Which of 12 films that contain selenium has an ionisation energy of 5.580 eV, within 0.050 eV? The ionisation energy is calculated with PBEsol in the unnamed plane-wave code, one candidate at a time. Previous work has computed the mean nearest-neighbour distance for each candidate. The table collects these values.

| candidate | crystal structure | film | mean nearest-neighbour distance (Å) |
|---|---|---|---|
| Mg2ZnSe2S(100) | Cmc2_1 | 12.3 Å | 2.417 |
| LiGdSe2(11-20) | R-3m | 8.1 Å | 2.620 |
| MgSe(110) | rock salt | 11.7 Å | 2.615 |
| ZnSe(11-20) | R3m | 4.0 Å | 2.361 |
| Zn5TeSe2S2(010) | Imm2 | 4.0 Å | 2.324 |
| SnPb4Se5(010) | R-3m | 4.3 Å | 2.791 |
| ZnCdSe2(11-20) | R3m | 8.3 Å | 2.451 |
| Ag2HgGeSe4(100) | I-42m | 5.9 Å | 2.412 |
| Sr5TeSe4(001) | I4/m | 9.4 Å | 3.077 |
| NaLiAl2Se4(010) | C222_1 | 9.6 Å | 2.474 |
| ZnHgSeS(11-20) | R3m | 4.1 Å | 2.338 |
| Zn5Te2Se2S(11-20) | R3m | 6.1 Å | 2.416 |

Past calculations on films that contain selenium point to a trend. A larger mean nearest-neighbour distance mostly comes with a lower ionisation energy. This guides the choice of candidates. The first candidate is ZnSe(11-20). Its ionisation energy comes out at 5.869 eV. That is too high, so the next candidate should have a larger mean nearest-neighbour distance. The choice is NaLiAl2Se4(010), whose mean nearest-neighbour distance is 2.474 Å. It gives 4.604 eV. By a linear estimate, the target sits at a mean nearest-neighbour distance of about 2.387 Å. The best match left is Ag2HgGeSe4(100), whose mean nearest-neighbour distance is 2.412 Å. The calculation gives 5.653 eV. A linear estimate from the last two results points to a mean nearest-neighbour distance near 2.416 Å. The closest remaining candidate is Zn5Te2Se2S(11-20), with 2.416 Å. Its result is 5.496 eV. What the search needed was a crystal with a mean nearest-neighbour distance between 2.412 Å and 2.416 Å. Both the results so far and the rule guiding the search point to that range. Among the candidates not yet tried, none lies inside it. Ag2HgGeSe4(100) came nearest, with 5.653 eV.